Among 13 crystals that contain holmium, the task is to find one with a volume per atom of 12.9 Å³, within 0.2 Å³. Candidates were run with PBE in VASP, one by one.

The mean atomic mass of every candidate is already known and is listed below.

```
candidate      structure  mean atomic mass (u)
Ho2Fe12P7            P-6                 57.94
HoMn6Sn6          P6/mmm                 92.83
HoY2Mn8Ge6          Fmmm                 71.65
Ho3Cr6NiC2          Ama2                 74.12
Ho9Co2P4          P4/mbm                115.08
LiHo4Fe4Cu3       P6_3mc                 90.06
Ho2Fe17C            C2/m                 64.56
Ho2Zn12Co3Si2       R-3m                 70.92
HoNi2Ge             Pnma                 88.74
HoY2Al6Co9        P6/mmm                 57.50
HoFe4As12           Im-3                 75.73
Ho2Cr15Ga2B3        R-3m                 58.26
Ho2Ga10Ni         I4/mmm                 83.52
```

Earlier results for crystals that contain holmium show that those with a higher mean atomic mass mostly have a larger volume per atom. This guides the choice of the next candidate.

First in line is Ho2Fe12P7. Its volume per atom is 12.0 Å³.

The value falls short, which points to a crystal with a higher mean atomic mass. Next is Ho2Fe17C (64.56 u), giving 12.9 Å³.

So this is the crystal we were after, and no further candidates need checking.